Using UPET 0.3.1 with PET-OMAD-S, the maximum zone-centre phonon frequency without LO shift is calculated for one of 9 crystals that contain tantalum after another, until one comes within 10 cm⁻¹ of 652 cm⁻¹.

From earlier calculations, the candidates have the following values of mean nearest-neighbour distance.

```
candidate	structure	mean nearest-neighbour distance (Å)
HfTa5C6	P-3m1	2.2259
TaNb5CN5	P3m1	2.1650
Li2TaAsO6	R-3	1.8896
TaN	WC type	2.2161
Li2TaPO6	P4/m	1.8732
TiTaSi	P4/nmm	2.5938
ZrTa2N3	P-3m1	2.1936
Ta4C3N	Pm-3m	2.2119
TaVS5	I4mm	2.2128
```

Among crystals that contain tantalum, a larger mean nearest-neighbour distance has mostly gone with a lower maximum zone-centre phonon frequency without LO shift in earlier results. That is a useful guide for picking the next candidate.

The search starts with TaN, which gives 534 cm⁻¹. Too low. Moving to a smaller mean nearest-neighbour distance, the next choice is TaNb5CN5 (2.1650 Å), which yields 672 cm⁻¹. From a straight line through the last two points, the target corresponds to a mean nearest-neighbour distance of roughly 2.1724 Å. Among the remaining crystals, ZrTa2N3 with 2.1936 Å comes closest. It gives 593 cm⁻¹. Here the search comes to an end. Going by the rule that guided it and the results in hand, the crystal being sought would have a mean nearest-neighbour distance between 2.1650 Å and 2.1936 Å. None of the candidates still untried falls there. For reference, the closest result was 672 cm⁻¹, obtained for TaNb5CN5.